Selecting one of the crystals that contain nickel by maximum atomic spin moment

Among 12 crystals that contain nickel, I searched for one with a maximum atomic spin moment within 0.100 μB of 0.759 μB, calculating the candidates one at a time with PBEsol in VASP 6.6.1. The crystal structures come from an earlier relaxation with PBE.

The following table shows, for every candidate, the density of states near the Fermi level known from earlier calculations.

<table>
<tr><th>candidate</th><th>structure</th><th>DOS within 0.2 eV of the Fermi level (states/eV per atom)</th></tr>
<tr><td>Fe2Ni5Pt3</td><td>P4/mmm</td><td>1.162</td></tr>
<tr><td>MnNi4Ag3</td><td>I4/mmm</td><td>0.989</td></tr>
<tr><td>Fe2Co3Ni5</td><td>P4/mmm</td><td>1.396</td></tr>
<tr><td>FeNi4Au2</td><td>R-3m</td><td>1.457</td></tr>
<tr><td>MnNi3</td><td>Pmmm</td><td>1.244</td></tr>
<tr><td>CoNiPt2</td><td>Pmmm</td><td>1.200</td></tr>
<tr><td>Fe2NiPt</td><td>P2/m</td><td>0.897</td></tr>
<tr><td>MnAl3Ni4</td><td>Im-3m</td><td>0.565</td></tr>
<tr><td>Ni3Pt</td><td>C2/m</td><td>1.631</td></tr>
<tr><td>MnFeCo2Ni4</td><td>Pmm2</td><td>0.991</td></tr>
<tr><td>Ni3Pd</td><td>Pmmn</td><td>2.053</td></tr>
<tr><td>FeNi3PdPt3</td><td>P-4m2</td><td>1.011</td></tr>
</table>

I relied on a trend seen in earlier results for crystals that contain nickel: where the density of states near the Fermi level is higher, the maximum atomic spin moment mostly falls.

For the first candidate, MnNi3, the maximum atomic spin moment is 3.260 μB. The result lies above the target, so the next candidate was Ni3Pt, with a higher density of states near the Fermi level of 1.631 states/eV per atom. Its result is 0.702 μB. I therefore take this crystal as the answer to the search, after two runs in total.